We looked for a crystal among 11 crystals that contain boron whose volume per atom is 9.81 Å³, with a tolerance of 0.40 Å³. Each candidate was calculated in turn with revTPSS in VASP. Here is the mean atomic mass of each candidate, which is known before the search starts.

```
candidate   structure  mean atomic mass (u)
B2SbN            P3m1                 39.35
ScInB2S6          R-3                 37.38
MoB          I4_1/amd                 53.38
YScB2S6           R-3                 34.78
AlB3Sb4         P-43m                 68.31
MoB              Cmcm                 53.38
B2AsN           P-4m2                 27.64
B4AsP3           Amm2                 26.39
YB6             Pm-3m                 21.97
Al3GaB2Sb6       P31m                 75.24
MgCdB2C2         Pmm2                 30.39
```

Previous results for crystals that contain boron suggest that the mean atomic mass and the volume per atom tend to rise together: a higher mean atomic mass mostly means a larger volume per atom. We let this guide our choice. We started with YScB2S6, which gives 20.64 Å³. This is higher than we want, so we went to YB6, whose mean atomic mass of 21.97 u is lower. We get 9.72 Å³. That is close enough, so this is the one.